Calculations with r2SCAN in the unnamed plane-wave code are performed on one candidate at a time to find which of 9 lead-doped crystals has a change in volume per atom of 1.174 %, within 0.070 %. The distance to the site's neighbours of each candidate, known from earlier calculations, is listed in the following table.

```
candidate  crystal structure                      defect  mean distance to neighbours (Å)
In2Si2O7                C2/m  Pb-doped, cell of 33 atoms                           2.3626
Ga5InN6                 P3m1  Pb-doped, cell of 36 atoms                           2.2763
La2O3                  P-3m1  Pb-doped, cell of 45 atoms                           2.5896
AgGaS2                 I-42d  Pb-doped, cell of 64 atoms                           2.6564
InAlN2                 I-42d  Pb-doped, cell of 32 atoms                           2.2837
SrCu2Sb2                Cmme  Pb-doped, cell of 30 atoms                           2.7315
Ti3AlC                 Pm-3m  Pb-doped, cell of 40 atoms                           3.0151
InTe               rock salt  Pb-doped, cell of 32 atoms                           3.1826
TaAlCo2              Heusler  Pb-doped, cell of 32 atoms                           2.6605
```

Earlier results for lead-doped crystals show that those with a larger distance to the site's neighbours mostly have a smaller change in volume per atom. This trend was used to guide the choice of candidates. The search is begun with Pb-doped La2O3, giving -0.051 %. This result is too low, so a crystal with a smaller distance to the site's neighbours is taken next: Pb-doped Ga5InN6, with a distance to the site's neighbours of 2.2763 Å. It gives 3.210 %. The result lies above the target. Accordingly, Pb-doped In2Si2O7, whose distance to the site's neighbours of 2.3626 Å is larger, is calculated next and gives 1.864 %. After three runs, the search was concluded without a match. A distance to the site's neighbours between 2.3626 Å and 2.5896 Å is indicated for the sought crystal by the guiding rule and the data collected, but no untried candidate lies within that range. The nearest result was that of Pb-doped In2Si2O7, 1.864 %.